Target work function among films with (11-20) faces

Which of 11 films with (11-20) faces has a work function of 3.02 eV, within 0.06 eV? The work function is calculated with PBE in GPAW, one candidate at a time.

Each candidate's mean nearest-neighbour distance, taken from earlier calculations, is listed below.

| candidate | crystal structure | film | mean nearest-neighbour distance (Å) |
|---|---|---|---|
| AgAu(11-20) | WC type | 5.9 Å | 2.803 |
| WN(11-20) | WC type | 4.3 Å | 2.110 |
| PdPtSi4(11-20) | R-3m | 8.7 Å | 2.504 |
| NaCrSe2(11-20) | R-3m | 5.7 Å | 2.589 |
| YTe(11-20) | NiAs type | 10.6 Å | 3.016 |
| NbSiC2(11-20) | R3m | 4.8 Å | 1.897 |
| CaGa2(11-20) | P6/mmm | 6.5 Å | 2.790 |
| MnB2(11-20) | P6/mmm | 4.5 Å | 1.877 |
| ScHf2(11-20) | – | 10 Å, Sc at the surface | 3.041 |
| BaGaCu2(11-20) | R-3m | 4.3 Å | 2.684 |
| TaWMo(11-20) | P3m1 | 4.5 Å | 2.593 |

Earlier results for films with (11-20) faces show that those with a larger mean nearest-neighbour distance mostly have a smaller work function. This guides the choice.

First: CaGa2(11-20), giving 3.87 eV. The result is too high. ScHf2(11-20), with the larger mean nearest-neighbour distance of 3.041 Å, follows and gives 3.01 eV. This is the crystal sought. The search took two runs.